For NiSbS3 (C2/m), what pressure gives a density of 4.776 g/cm³ within 0.010 g/cm³? Calculations with r2SCAN+rVV10, done in the unnamed plane-wave code, will tell us. The available settings are 0, 1.5, 3 and 4.5 GPa. Any answer therefore has to be one of these values.

We begin at 1.5 GPa and obtain 4.880 g/cm³.

The result so far is too high. Since pressure raises the density, the next setting should lie on the side that corrects this, so we ran 0 GPa, which gave 4.776 g/cm³. This result meets the target within the tolerance, so we stopped the search at this point.